**Candidates from crystals that contain lutetium with a prescribed maximum zone-centre phonon frequency without LO shift**

We sought, among 10 crystals that contain lutetium, a crystal with a maximum zone-centre phonon frequency without LO shift of 343.0 cm⁻¹, within 30.0 cm⁻¹. The maximum zone-centre phonon frequency without LO shift was calculated for one candidate at a time with LDA in VASP. The candidates and their known mean atomic mass are as follows.

| candidate | mean atomic mass (u) |
|---|---|
| LuScO3 (P3m1) | 53.58 |
| LaLuO3 (P3m1) | 72.38 |
| LuMg (CsCl type) | 99.64 |
| LuTaSi2O8 (I-4m2) | 45.01 |
| Lu2ScGaS6 (P-6m2) | 65.70 |
| Lu2MgO4 (I4/mmm) | 62.61 |
| LuInN2 (P3m1) | 79.45 |
| Lu2ScGaSe6 (P-6m2) | 93.84 |
| LuTaO4 (I-4m2) | 69.99 |
| Lu2AlGaO6 (C2/m) | 54.26 |

The choice of the next candidate draws on earlier results for crystals that contain lutetium, in which a higher mean atomic mass was mostly accompanied by a lower maximum zone-centre phonon frequency without LO shift.

The calculation for LuScO3, the first candidate, gives 566.0 cm⁻¹. This is too high, so a crystal with a higher mean atomic mass was chosen next: LuTaO4, with a mean atomic mass of 69.99 u. It gives 720.2 cm⁻¹. The result for LuTaO4 moved away from the target, contrary to the rule of thumb, so the mean atomic mass is evidently not the only factor. Since the result is too high, a candidate with a higher mean atomic mass was selected, namely Lu2ScGaSe6 (93.84 u), which gives 324.0 cm⁻¹. The search thus ends with this crystal, whose value agrees with the target of 343.0 cm⁻¹ within the tolerance.